The target is a formation energy of -0.3609 eV/atom, within 0.0500 eV/atom. The candidates are 11 crystals that contain gallium. Each is calculated in turn with PBEsol in Quantum ESPRESSO 7.5. Below, each candidate appears with its known mean atomic mass.

| candidate | mean atomic mass (u) |
|---|---|
| Ta2AlGa (Pmmm) | 114.7 |
| AlGa3AsP3 (R3m) | 50.5 |
| AlGa5N6 (P31m) | 38.3 |
| Sc2Ga3InN6 (P31m) | 41.5 |
| Li2GaRhO4 (P-3m1) | 31.3 |
| GaCo2NiN (P4/mmm) | 52.1 |
| Ga2Sb2As3P (Pm) | 79.8 |
| AlGa7C2O8 (P1) | 37.1 |
| Ta3Ga2 (P4/mbm) | 136.5 |
| Ga6InN7 (R-3m) | 45.1 |
| Al3Ga4As7 (P1) | 63.2 |

The choice rests on earlier results for crystals that contain gallium. There, a higher mean atomic mass mostly comes with a higher formation energy.

1. The search begins with Li2GaRhO4. It gives -1.4760 eV/atom.
2. The value is too low. We choose Ta2AlGa, whose mean atomic mass is higher, at 114.7 u. It returns -0.1840 eV/atom.
3. Too high. The next candidate needs a lower mean atomic mass. We take Ga2Sb2As3P, at 79.8 u. The result is -0.0653 eV/atom.
4. Ga2Sb2As3P breaks the rule of thumb. Its result moved away from the target. The mean atomic mass does not settle the matter alone. We keep searching. Since the value exceeds the target, the next candidate should have a lower mean atomic mass. The choice falls on Al3Ga4As7 (63.2 u), which gives -0.3629 eV/atom.

This crystal meets the target of -0.3609 eV/atom. The search stops here.